The target is a substitution energy of 1.570 eV, within 0.080 eV, among 10 germanium-doped crystals that contain boron. Each candidate's substitution energy is calculated in turn with PBEsol in VASP.

For each candidate, the distance to the site's neighbours is known from previous calculations:

```
candidate  crystal structure                      defect  mean distance to neighbours (Å)
GaB3SbAs3               Pmm2  Ge-doped, cell of 32 atoms                           2.5345
Al3BAs4                 Amm2  Ge-doped, cell of 32 atoms                           2.5777
GaBP2                   P3m1  Ge-doped, cell of 36 atoms                           2.2812
AlB2Sb2As               P3m1  Ge-doped, cell of 24 atoms                           2.0404
InBSb2                 P-4m2  Ge-doped, cell of 32 atoms                           2.6717
In2B2AsP3                 Pm  Ge-doped, cell of 32 atoms                           2.3366
CrAlB3                    Cm  Ge-doped, cell of 30 atoms                           2.0462
In5BP2N4                P3m1  Ge-doped, cell of 36 atoms                           1.9261
AlBP2                   P3m1  Ge-doped, cell of 36 atoms                           2.4489
Al2B3N5                   Cm  Ge-doped, cell of 30 atoms                           1.8685
```

For germanium-doped crystals that contain boron, earlier results show a lower substitution energy mostly in those with a larger distance to the site's neighbours. The search follows this.

The first candidate is Ge-doped Al3BAs4, with a substitution energy of -1.033 eV.

Too low. I moved to a smaller distance to the site's neighbours with Ge-doped CrAlB3 (2.0462 Å), which gives 1.586 eV.

This crystal is the one being sought, so the search ends after two runs.